For Ge4Te2SeS (Pm), the biaxial strain in the (010) plane giving a volume per atom of 23.585 Å³ within 0.030 Å³ is located with PBEsol calculations in GPAW 26.7.0. Runs are restricted to -1.5, -1, -0.5 and 0 %, and no other settings can be used.

At -1.5 %, a value of 23.237 Å³ is obtained. It is known that stretching a crystal usually gives it more volume. With the current value too low, -1 % was therefore chosen next, and 23.416 Å³ was obtained. Linear estimation from the last two runs gives about -0.53 %. The run is made at -0.5 %, the closest available, with the result 23.596 Å³. With this, 23.585 Å³ is matched within the tolerance after three runs, and the search is closed.